The question for ZnGeP2 (chalcopyrite) is this: at which pressure does its volume per atom come to 20.40 Å³, within 0.05 Å³? Calculations with PBE in the unnamed code will tell us. The calculations, however, can be carried out only at -1, 0, 0.9 and 15 GPa, so any answer has to come from among these settings.

The first run, at 15 GPa, gives 17.73 Å³. To correct a value that is too low, we use the fact that pressure lowers the volume per atom. It points to 0.9 GPa as the next setting, for which we find 20.26 Å³. If we draw a straight line through the last two results, it meets the target at roughly 0.12 GPa. We therefore run at 0 GPa, the closest setting available, and obtain 20.50 Å³. Between the neighbouring settings 0 GPa and 0.9 GPa the result passes through the target of 20.40 Å³, but neither of them lands within the tolerance. The best we can offer is 0 GPa, at 20.50 Å³. A straight line through the two results suggests that the target corresponds to roughly 0.38 GPa.

For reference, the runs discussed above are gathered in the following table in the order in which they were made.

```
pressure (GPa),volume per atom (Å³)
15,17.73
0.9,20.26
0,20.50
```